The search covers 10 crystals of space group P-6m2, looking for one with a maximum atomic spin moment of 1.24 μB, within 0.05 μB. Each candidate is calculated separately with LDA in FLEUR MaX-R8.1. Before these calculations, the crystal structures were relaxed with rev-vdW-DF2.

Earlier calculations supply one number per candidate, the density of states near the Fermi level:

| candidate | DOS within 0.2 eV of the Fermi level (states/eV per atom) |
|---|---|
| TaFeTe2S2 | 1.1 |
| FeSbTe2S2 | 0.7 |
| ReMoSe4 | 0.6 |
| ReWSe4 | 0.6 |
| VMoS4 | 0.5 |
| ReWS4 | 0.6 |
| VMoP2I2 | 1.0 |
| MoBiF | 0.8 |
| FeBPN | 0.6 |
| NbFeTe2S2 | 1.1 |

The search is guided by earlier results for crystals of space group P-6m2, in which a higher density of states near the Fermi level usually came with a larger maximum atomic spin moment.

The search starts with TaFeTe2S2, whose maximum atomic spin moment turns out to be 1.36 μB. The result is too high. Aiming lower, we pick a candidate with a lower density of states near the Fermi level, namely VMoP2I2 with 1.0 states/eV per atom, and obtain 1.28 μB. This is the crystal the search was looking for, found after two runs.